## Search among crystals of space group P3m1 that contain iridium for a given elastic constant C33

Goal: which of 8 crystals of space group P3m1 that contain iridium has an elastic constant C33 of 171.17 GPa, within 3.00 GPa? Elastic constant C33 calculated one candidate at a time, with PET-MAD-S 1.6 in UPET 0.3.1. Formation energy of the candidates, from earlier calculations:

```
candidate    formation energy (eV/atom)
CuAgIrRu                          0.167
Al12CuAgIr2                      -0.315
Al3CuIrMo3                       -0.164
AgIrRuMo                          0.195
TiAgIrRu                          0.036
CuAgRhIr                          0.142
AlCuAgIr                         -0.140
CuPtIrRu                          0.042
```

Earlier results on crystals of space group P3m1 that contain iridium: formation energy and elastic constant C33 mostly rise together. A higher formation energy usually means a higher elastic constant C33. This guides which candidate to try.

Started with Al3CuIrMo3. Got 320.17 GPa. The value is too high. With a lower formation energy of -0.315 eV/atom, Al12CuAgIr2 is next and gives 170.69 GPa. So this crystal meets the target of 171.17 GPa. Search finished after two runs.